# Finding the share of B replaced by Ga that gives BN (zinc blende) a target linear thermal expansion coefficient at 300 K

Using PBEsol in VASP, the share of B replaced by Ga was adjusted from run to run to bring the linear thermal expansion coefficient at 300 K of BN (zinc blende) to 1.59 ×10⁻⁶/K, within 0.10 ×10⁻⁶/K. The available settings are limited to 0, 25, 50, 75 and 100 %.

A first calculation at 50 % returns 3.62 ×10⁻⁶/K. Being too high, the first result leaves the direction open. A second run at 75 % returns 3.88 ×10⁻⁶/K.

As the step went in the wrong direction, 25 % is tried instead, with a result of 2.81 ×10⁻⁶/K. Moving further in the same direction, to 0 %, gives 1.63 ×10⁻⁶/K. This meets the target within the tolerance, and the search finished after four runs.